## Screening crystals of four elements for a target band gap

The workflow calculates the band gap of 10 crystals of four elements, one at a time. It stops when a result lies within 0.10 eV of 2.44 eV. The calculations use WC in Quantum ESPRESSO 7.5. The calculations start from structures that had already been relaxed with r2SCAN. The following table lists the mean atomic mass of the candidates, which is already known.

| candidate | mean atomic mass (u) |
|---|---|
| Ba6BiAsN2 (Fm-3m) | 113.59 |
| MgZnCd2O4 (P1) | 47.31 |
| Sc3Al3In2N8 (Cm) | 34.84 |
| In2CdGeAs4 (I-42m) | 89.30 |
| Zn3Hg3Te5Se (P3m1) | 126.24 |
| Si2SnPbC2 (Imm2) | 67.68 |
| MgTaVO6 (Cm) | 39.13 |
| Ga2InAgS4 (I4/m) | 61.30 |
| Ba2TiNbO6 (P4/mmm) | 51.14 |
| Sc3AlCd2O8 (R-3m) | 36.76 |

Earlier results for crystals of four elements show that those with a higher mean atomic mass mostly have a smaller band gap. This guides the choice of candidates.

1. The search starts with Ba6BiAsN2. The result is 0.00 eV.
2. The value falls short of the target. A crystal with a lower mean atomic mass is chosen next: MgTaVO6, at 39.13 u. It gives 2.45 eV.

The target of 2.44 eV is met by this crystal. The search stops after two runs.